The task is to pick out, from 11 crystals of four elements, one with an elastic constant C13 of 81 GPa within 3 GPa. The candidates are calculated singly with PET-MAD-S 1.6 in UPET 0.3.1. Earlier calculations already give the volume per atom of each candidate, listed below.

| candidate | volume per atom (Å³) |
|---|---|
| Sc2AlGaSb4 (P4/mmm) | 25.118 |
| HfTi2CN2 (I4mm) | 10.576 |
| NbInSi2O8 (I-4m2) | 10.626 |
| ZnPb2TeSe2 (I4/mmm) | 27.699 |
| CdMoSiO6 (P312) | 11.172 |
| Si4Ge2SnC (P3m1) | 19.726 |
| LiIn3Sb2Te2 (P-4m2) | 34.041 |
| RbWP2F (P4/mmm) | 19.781 |
| Pb2BrClF2 (P4mm) | 21.599 |
| LuAgSeS (I4_1md) | 22.161 |
| Ga4SbAs4N (R3m) | 21.747 |

Among crystals of four elements, a larger volume per atom has mostly gone with a lower elastic constant C13 in earlier results, so that is our guide here.

The first candidate is Ga4SbAs4N, and it gives 33 GPa. Since we fell short, the next candidate is CdMoSiO6, whose volume per atom is smaller at 11.172 Å³. It comes out at 80 GPa. With that, we have found the crystal we wanted, and no further candidates need checking.